The task is to find the biaxial strain in the (0001) plane that gives Li2ZrN2 (P-3m1) an effective electron mass of 0.670 mₑ. The result may differ from the target by 0.008 mₑ. Each run uses LDA in VASP. The only settings that can be computed are -1.6, -0.8, 0, +0.8 and +1.6 %.

We begin with a run at −0.8 %. This gives 0.648 mₑ. The value so far is too low. The direction of change is not yet known. A run at −1.6 % is made to find it. It gives 0.612 mₑ. The last two runs define a straight line. That line meets the target at about −0.31 %. The next run is at the nearest available setting, 0 %, and gives 0.686 mₑ. No available setting meets the target. The results for −0.8 % and 0 % lie on either side of 0.670 mₑ. Both miss the tolerance. The closest is 0 %, which gives 0.686 mₑ. Straight-line interpolation puts the target at about −0.34 %.